I looked for a reflectance at 589 nm of 36.3 %, within 1.0 %, among 10 crystals of four elements. Each candidate was calculated in turn, using r2SCAN in VASP 6.6.1. Before these runs, the structures were relaxed with a different method, PBEsol.

Earlier calculations give the band gap for each candidate:

```
candidate   structure  band gap (eV)
Cu2HgSnTe4        I-4            0.0
K3NaH4S4           P1            3.5
LaLu2YO6       Pmn2_1            5.0
ZrZnAg2Se4      I-42m            1.2
Cu2HgSnSe4        I-4            0.0
Cu2HgSnS4         I-4            0.0
KNa3H4S4           P1            3.5
Lu2NbVO8           C2            3.0
ZrZnCu2Se4      I-42m            1.0
LaLu4Y3O12         Pm            5.0
```

I chose by band gap. In earlier results for crystals of four elements, crystals with a larger band gap mostly have a lower reflectance at 589 nm.

1. The first run was for K3NaH4S4. It gave a reflectance at 589 nm of 5.7 %.
2. Too low. Next was Cu2HgSnTe4, with a smaller band gap of 0.0 eV. The result was 36.7 %.

That matches 36.3 % within the tolerance. This is the one. It took two runs.